The task is to find, among 15 crystals that contain arsenic, a crystal with a minimum optical phonon frequency of 53.4 cm⁻¹, within 3.0 cm⁻¹. Each candidate is calculated in turn with PBE in Quantum ESPRESSO.

Earlier work has given us the bulk modulus for all candidates, shown in the following table.

```
candidate          bulk modulus (GPa)
Al2GaAs2P (I-4m2)               69.94
Al2BiAs (P-4m2)                 47.30
Li3As (P6/mmm)                  25.42
AlGa2As2P (P3m1)                67.84
Al2B3As5 (C2)                   97.39
Al4As3P (Amm2)                  70.74
Al2AsP (Pm)                     74.49
Si2As2O (Cmc2_1)                32.38
InAs (wurtzite)                 48.58
Al4Sb3As (P-43m)                52.82
Nb2AsP (Cm)                    175.84
AlGa2AsP2 (P3m1)                73.37
GaIn2As2P (I-4m2)               53.32
AlGa2As2P (I-4m2)               67.95
Al3As2P (P3m1)                  71.54
```

In earlier results for crystals that contain arsenic, bulk modulus and minimum optical phonon frequency mostly rise together: a higher bulk modulus tends to mean a higher minimum optical phonon frequency. The search begins with AlGa2As2P (I-4m2), which gives 80.9 cm⁻¹. Too high. We move to Si2As2O, whose bulk modulus is lower at 32.38 GPa, and get 72.5 cm⁻¹. With the result above the target, the next choice is Li3As, which has a lower bulk modulus of 25.42 GPa. Its result is 52.3 cm⁻¹. Li3As meets the target with 52.3 cm⁻¹, after three runs.